At what number of layers does the effective electron mass of CdCl2 (R-3m) reach 0.40 mₑ, within 0.01 mₑ? Calculations with rev-vdW-DF2 in VASP 6.6.1 were used to find out. Bear in mind that we can only look at 1, 2, 3 and 5 layers, since those are the settings for which runs can be done here.

At 1 layer, the starting point, the result is 0.46 mₑ. The first run sat at one end of the available settings and its value came out too high. That leaves only the settings on one side, so the next run uses 3 layers, which gives 0.38 mₑ.

The target lies between the results at 1 layer and 3 layers, so the next run is at 2 layers, between the two. It gives 0.40 mₑ. This is within the tolerance of the target, so the search stops here after three runs.